Sheets that contain selenium with a desired electron affinity

Which of 14 sheets that contain selenium has an electron affinity of 3.992 eV, within 0.070 eV? We calculate the electron affinity one candidate at a time with LDA in SIESTA 5.4.2.

Earlier calculations give the band gap of each candidate:

\begin{tabular}{lrr}
\hline
candidate & form & band gap (eV) \\
\hline
ZrSe2 & 4 layers & 0.199 \\
WSe2 & 2 layers & 1.208 \\
WMoSe2S2 & single layer & 1.739 \\
Sc2TeSe2 & single layer & 0.916 \\
VReSe4 & single layer & 1.125 \\
GaSe & 3 layers & 1.282 \\
BiSbTe2Se & 2 layers & 0.433 \\
Bi2Te2Se & 3 layers & 0.374 \\
Ga3Se2S & single layer & 2.341 \\
Ga6Se5S & single layer & 2.272 \\
As2Se3 & 2 layers & 0.404 \\
SnSe2 & 4 layers & 0.326 \\
HfSe2 & 4 layers & 0.235 \\
Ti2Tl2AsPSe10 & single layer & 0.816 \\
\hline
\end{tabular}

Among sheets that contain selenium, a larger band gap has mostly gone with a smaller electron affinity in earlier results, and this guides the search.

We start with BiSbTe2Se, whose electron affinity comes out as 4.767 eV. The result exceeds the target. Next is GaSe, with a larger band gap of 1.282 eV, which yields 4.198 eV. From a straight line through the last two points, the target lies at a band gap near 1.589 eV. We calculate WMoSe2S2 (1.739 eV) and obtain 4.009 eV. This is the crystal sought, found after three runs.